Finding the shear strain between [100] and [010] that gives VWMoSi6 (Fmm2) a chosen mean nearest-neighbour distance

The task: find the shear strain between [100] and [010] at which VWMoSi6 (Fmm2) has a mean nearest-neighbour distance of 2.54 Å, give or take 0.01 Å. Calculations with PBE, run in the unnamed plane-wave code, will answer it. Keep in mind that runs can only be done at the following settings: 0, +2.25, +4.5 and +6.75 %.

Starting at 0 %, the result is 2.59 Å. Because we started at an extreme setting and the result was too high, there is only one direction left to go. Next comes +2.25 %, which gives 2.58 Å.

We are moving the right way but have not arrived. A run further on, at +4.5 %, gives 2.56 Å. From the last two runs, a linear estimate puts the target at roughly +6.8 %. We take +6.75 %, the nearest available setting, and obtain 2.54 Å. Since this lies within the tolerance, no further runs are needed.

All of the runs discussed so far are collected in the following table, from first to last.

| strain (%) | mean nearest-neighbour distance (Å) |
|---|---|
| 0 | 2.59 |
| 2.25 | 2.58 |
| 4.5 | 2.56 |
| 6.75 | 2.54 |